## Finding a crystal with a given longitudinal speed of sound among crystals that contain selenium

Among 11 crystals that contain selenium, the task is to identify a crystal whose longitudinal speed of sound equals 4.3 km/s within 0.1 km/s. Each candidate in turn is calculated with r2SCAN in VASP 6.6.1.

The following table gives the mean atomic mass of each candidate, which is known beforehand.

\begin{tabular}{lrr}
\hline
candidate & structure & mean atomic mass (u) \\
\hline
AlCuSe2 & I-42d & 62.1 \\
Ca2SeS & P4/mmm & 47.8 \\
MnBe3Se4 & P-43m & 49.7 \\
GaAgSe2 & I-42d & 83.9 \\
In2CuAsSe2 & I-4m2 & 87.7 \\
Cd4TeSeS2 & Pm & 90.0 \\
Mg2SeS & P-4m2 & 39.9 \\
HgSe & rock salt & 139.8 \\
CsKMgSe2 & P-4m2 & 70.9 \\
Sn3PbSeS3 & P4/mmm & 92.3 \\
Hg4TeSe3 & Pmm2 & 145.9 \\
\hline
\end{tabular}

For crystals that contain selenium, it is known from earlier results that the mean atomic mass and the longitudinal speed of sound mostly move in opposite directions: those with a higher mean atomic mass tend to have a lower longitudinal speed of sound. This served as a guide in choosing. The search begins with CsKMgSe2, for which the calculation gives 3.3 km/s. Since the result lies below the target, the next candidate should have a lower mean atomic mass. This is Mg2SeS, with 39.9 u, and its calculation gives 5.5 km/s. A straight line through the last two results puts the target at a mean atomic mass of about 56.8 u. Of the remaining candidates, AlCuSe2 comes nearest, with 62.1 u, and it gives 4.9 km/s. Within the three runs that were made, no crystal reached the target. The remaining window for the mean atomic mass, bounded by 62.1 u below and 70.9 u above, follows from the results and from the rule that directed the search, and none of the untried candidates lies inside it. The nearest value obtained was that of AlCuSe2, 4.9 km/s.